**Screening crystals of three elements for a given electronic permittivity**

Using PBEsol+U in the unnamed plane-wave code, the electronic permittivity is calculated for candidates from a set of 8 crystals of three elements, one after another, until one reaches 3.81 within 0.20.

The table below lists the minimum direct gap of each candidate, taken from earlier calculations.

| candidate | structure | minimum direct gap (eV) |
|---|---|---|
| LiScO2 | P6_3/mmc | 3.775 |
| ScAuO2 | P6_3/mmc | 1.896 |
| ScAuO2 | R-3m | 1.794 |
| LiScO2 | R-3m | 3.844 |
| MgZnSe2 | P3m1 | 1.647 |
| MgZnO2 | R-3m | 3.156 |
| LiCuS | half-Heusler | 1.610 |
| CuScO2 | P6_3/mmc | 3.192 |

In earlier results for crystals of three elements, those with a larger minimum direct gap mostly had a lower electronic permittivity. The search relies on this trend when choosing candidates.

1. The first candidate is MgZnSe2, whose electronic permittivity comes out as 5.90.
2. Since the result is above the target, a crystal with a larger minimum direct gap is chosen next. This is MgZnO2, whose minimum direct gap is 3.156 eV, and its result is 4.05.
3. A straight line fitted to the previous two results reaches the target at a minimum direct gap of about 3.352 eV. Of those not yet calculated, CuScO2 (3.192 eV) comes nearest and yields 5.26.
4. With CuScO2, the result moves away from the target rather than toward it. The minimum direct gap is evidently not all that counts, and further candidates are needed. Since the result is above the target, a crystal with a larger minimum direct gap is chosen next. This is LiScO2 (R-3m), whose minimum direct gap is 3.844 eV, and its result is 3.76.

This is close enough to the target of 3.81, and the search among the crystals ends here.